Biaxial strain in the (0001) plane needed to reach a target band gap for LiTaO3 (R-3c)

For LiTaO3 (R-3c), runs with TASK in GPAW 26.7.0 search for the biaxial strain in the (0001) plane that brings the band gap to 4.16 eV, within 0.01 eV. All crystal structures had been relaxed with r2SCAN before these calculations. Runs are possible only at 0, +1.5, +3 and +4.5 %.

Starting at 0 % yields 4.31 eV.

Starting from an extreme setting gave a value that was too high. That leaves settings on one side only, and +3 % comes next, with a result of 4.16 eV. This falls within the tolerance, so the search for 4.16 eV ends with two runs.